Suppose we need MgZnO2 (P3m1) with a strain normal to the plane of 0.48 %, within 0.10 %. Which biaxial strain in the (0001) plane achieves this? Calculations with PW91 in SIESTA will tell. Calculations are available only at the following settings: -1, -0.5, +0.5 and +1 %.

A first calculation at -1 % returns 1.05 %. Recall that a crystal that is stretched in a plane usually gets thinner across it. The value so far being too high, the next run takes +0.5 %, and the result is -0.58 %. From a linear estimate based on the last two results, the target lies near -0.48 %. At -0.5 %, the closest setting, the result is 0.52 %. We have reached the target of 0.48 % within the tolerance, so we stop.